Finding the pressure that gives Sc2TiBiO6 (R32) a desired volume per atom

This section seeks the pressure at which Sc2TiBiO6 (R32) attains a volume per atom of 12.401 Å³, to within 0.040 Å³, using PBE as implemented in VASP 6.6.1. Calculations are available only at 0, 2, 4 and 6 GPa, so the answer can be given only in terms of these settings.

The first run, at 4 GPa, gives 12.482 Å³. The present value is too high. Given that pressure lowers the volume per atom, the appropriate step is towards 6 GPa, and the run at that setting returned 12.305 Å³. Since the target of 12.401 Å³ falls between the results at 4 GPa and 6 GPa, two adjacent settings, and neither is within the tolerance, the search concludes without a match. The nearer of the two is 4 GPa, which gave 12.482 Å³, and a linear interpolation suggests that the target would be reached near 4.9 GPa.